### A search among crystals that contain tungsten for a chosen density

This section describes a search among 14 crystals that contain tungsten for a density of 6.90 g/cm³, allowing 0.40 g/cm³. Candidates are calculated one at a time with r2SCAN in VASP.

As a guide, the following table lists the known mean atomic mass of each candidate.

| candidate | structure | mean atomic mass (u) |
|---|---|---|
| MgZn3W4N8 | C2/m | 66.74 |
| Ti3WSi2Ge2 | Pmmm | 66.11 |
| CuWO4 | P-1 | 51.90 |
| Li2W2O7 | P-1 | 44.87 |
| TiWGe2 | Pmm2 | 94.24 |
| Ti2VWSe8 | Cmm2 | 80.19 |
| W3Mo2 | C2/m | 148.68 |
| TaRu6W | P4/mmm | 121.40 |
| W3MoSi8 | Cmmm | 72.68 |
| Ta2Nb2W | Fmm2 | 146.31 |
| W2Mo | P-3m1 | 154.54 |
| Ag4WMoO8 | F-43m | 59.95 |
| TiTaW2 | Pmmm | 149.12 |
| Al5RuW2 | P4/mmm | 75.46 |

The search is guided by a trend seen in earlier results for crystals that contain tungsten, namely that those with a higher mean atomic mass mostly also have a higher density.

We begin with TiTaW2, whose density comes out at 15.05 g/cm³. The result lies above the target, and we therefore turn to a crystal with a lower mean atomic mass: Ti3WSi2Ge2, whose mean atomic mass is 66.11 u. It gives 7.25 g/cm³. This is close enough to the target of 6.90 g/cm³, so this is the crystal we set out to find.